# Search among crystals of three elements for a target minimum direct gap

Sought is the crystal among 11 crystals of three elements with a minimum direct gap of 6.0 eV, within 0.3 eV. The minimum direct gap is calculated one candidate at a time with HISS in the unnamed code.

The following table gives the mean atomic mass of each candidate, known in advance.

\begin{tabular}{lrr}
\hline
candidate & structure & mean atomic mass (u) \\
\hline
MgGeSb2 & I-42d & 85.1 \\
ScGaO3 & R-3c & 32.5 \\
Sn2Pb3S5 & R-3m & 101.9 \\
ScCuTe2 & I-42d & 90.9 \\
ScNbO4 & P2/c & 33.6 \\
MgHg4Se5 & I-4m2 & 122.2 \\
Zn2SeO & P-4m2 & 56.4 \\
Sr2SiO4 & I4/mmm & 38.2 \\
MgSiO3 & Cmcm & 20.1 \\
SnPb3Se4 & C2/m & 132.0 \\
Ga4Sb3P & P-43m & 84.4 \\
\hline
\end{tabular}

For crystals of three elements, earlier calculations indicate that the minimum direct gap is mostly smaller where the mean atomic mass is higher. Candidates are selected with this in mind.

The first candidate is Zn2SeO, with a minimum direct gap of 2.1 eV. The result is too low. MgSiO3, whose mean atomic mass is lower at 20.1 u, follows and gives 8.6 eV. The linear estimate based on the last two results is a mean atomic mass of 34.6 u. ScNbO4, with 33.6 u, is the closest candidate left, and 6.1 eV is obtained. With three runs made in total, this crystal is identified as the one sought.